**Identification of a crystal with a prescribed density among crystals of three elements**

Among 14 crystals of three elements, a crystal with a density of 7.52 g/cm³ within 0.30 g/cm³ is sought. The candidates are calculated one after another with rSCAN in VASP. The following table gives the mean atomic mass of every candidate, which is known in advance.

```
candidate         structure  mean atomic mass (u)
Ta2NbB6                R-3m                  57.7
MnCdSe2                 R3m                  81.3
ZnSiN2                 P3m1                  30.4
CsSnBr3    cubic perovskite                  98.3
LiBiO3                  R-3                  52.8
NbRhIr2              P4/mmm                 145.1
NaFeAs               P4/nmm                  51.3
Si4GeSn               I-4m2                  50.6
Al2Si2O7              Fd-3m                  20.2
Sc2SO2               I4/mmm                  30.8
HfPbO3     cubic perovskite                  86.7
AlWN2                  P3m1                  59.7
SrHfO3               I4/mcm                  62.8
Ti3TlC                Pm-3m                  72.0
```

Among crystals of three elements, a higher mean atomic mass has been found in earlier results to go mostly with a higher density, and the selection was guided accordingly. The first crystal examined is Ti3TlC, and its density is 7.85 g/cm³. To lower the result, a crystal with a lower mean atomic mass is selected: SrHfO3 (62.8 u). Its calculation yields 7.71 g/cm³. The target of 7.52 g/cm³ is reached within the tolerance, and the search was completed after two runs with this crystal.